For K (bcc), the aim is a volume per atom of 45.6 Å³ within 0.7 Å³, reached by varying the pressure. The runs use PBE in GPAW. Calculations are available only at the settings 1, 2, 3 and 4 GPa.

The first run, at 1 GPa, gives 59.9 Å³. The value obtained so far is too high. Since pressure lowers the volume per atom, the next run uses 3 GPa, which gives 49.1 Å³. A straight line through the last two runs reaches the target at about 3.6 GPa. The nearest available setting is 4 GPa, which gives 45.9 Å³. The result therefore matches the target of 45.6 Å³ within the tolerance, and no further runs are needed.